# Matching a wanted bulk modulus among crystals of space group P-3m1

Among 10 crystals of space group P-3m1, we seek one whose bulk modulus is 156 GPa, within 7 GPa. Calculations with PET-OMAD-S in UPET check the candidates one at a time. The volume per atom of every candidate is already known from earlier calculations. Here they are.

```json
[
  {"candidate": "NbAl2Ru3", "volume per atom (Å³)": 13.937},
  {"candidate": "Al3Pt2", "volume per atom (Å³)": 15.860},
  {"candidate": "Cu5PdSn6", "volume per atom (Å³)": 18.494},
  {"candidate": "SiGe", "volume per atom (Å³)": 21.248},
  {"candidate": "MgPb2Se3", "volume per atom (Å³)": 25.651},
  {"candidate": "Ta2Nb2BC", "volume per atom (Å³)": 14.068},
  {"candidate": "HfTa5C6", "volume per atom (Å³)": 11.123},
  {"candidate": "Ca3Tl2Cd", "volume per atom (Å³)": 27.441},
  {"candidate": "WMo2O9", "volume per atom (Å³)": 13.682},
  {"candidate": "Ge6SeS5", "volume per atom (Å³)": 19.427}
]
```

Earlier results give a useful hint, at least for crystals of space group P-3m1. The volumes per atom and bulk moduli mostly move in opposite directions. So a candidate with a larger volume per atom likely has a lower bulk modulus.

We start with WMo2O9. The result is 221 GPa. That is too high. So the next crystal should have a larger volume per atom. We pick Ge6SeS5, with 19.427 Å³. It gives 70 GPa. Fitting a straight line to the last two results gives a volume per atom of about 16.155 Å³. So Al3Pt2 is next, at 15.860 Å³. Its result is 152 GPa. That is close enough to 156 GPa. The search among the crystals ends here.